Zr5C2N3 (R-3m): finding the biaxial strain in the (0001) plane that gives the wanted density

The task is to find the biaxial strain in the (0001) plane that brings the density of Zr5C2N3 (R-3m) to 7.020 g/cm³, within 0.010 g/cm³. Calculations with PET-MAD-S 1.6 in UPET 0.3.1 answer it. We restrict the search to -2.25, -1.5, -0.75 and 0 %, since the setup allows runs at these settings only.

We start at -0.75 % and get 6.994 g/cm³.

The last run leaves the value too low. It is known that stretching a crystal usually lowers its density. Accordingly, the next run takes -1.5 %, giving 7.066 g/cm³. Neither -1.5 % nor -0.75 % reaches the tolerance, although 7.020 g/cm³ lies between their results. The search therefore stops with -0.75 % as the nearest setting, giving 6.994 g/cm³, and estimates by a straight line that the target falls at about -1.02 %.